The goal is a minimum direct gap of 2.624 eV for ScAlIn2O6 (R3), with a tolerance of 0.020 eV, and the setting we vary is the biaxial strain in the (0001) plane. Each run is a PBEsol calculation in Quantum ESPRESSO 7.5. Runs exist for -2.4, -1.2, 0, +1.2 and +2.4 %. Those are the only settings we can pick from.

At 0 %, the first calculation comes out at 2.980 eV. That's over the target, and a single run doesn't show the direction. So we try +1.2 %, and that gives 2.844 eV.

If we draw a straight line through the last two runs, it reaches the target at about +3.1 %. The nearest setting we can use is +2.4 %, and that gives 2.634 eV. This result is within the tolerance, which ends the search.